**Dependence of the mean nearest-neighbour distance of W3Mo3B2P2 (Amm2) on the share of Mo replaced by Ta and choice of a working point**

For W3Mo3B2P2 (Amm2), the share of Mo replaced by Ta is to be found at which the mean nearest-neighbour distance comes to 2.2707 Å ± 0.0010 Å. Each setting is calculated with PBEsol in GPAW 26.7.0. Calculations are available only at the following settings: 0, 33.3, 66.7 and 100 %.

We begin at 0 %, which yields 2.2560 Å.

The starting setting was the most extreme one available, and the value it produced was too low. It follows that the answer must lie among the settings on one side only. The next step therefore takes 66.7 %, with the result 2.2709 Å. This is within tolerance: 66.7 % gives 2.2709 Å, close enough to 2.2707 Å. That concludes the search after two runs.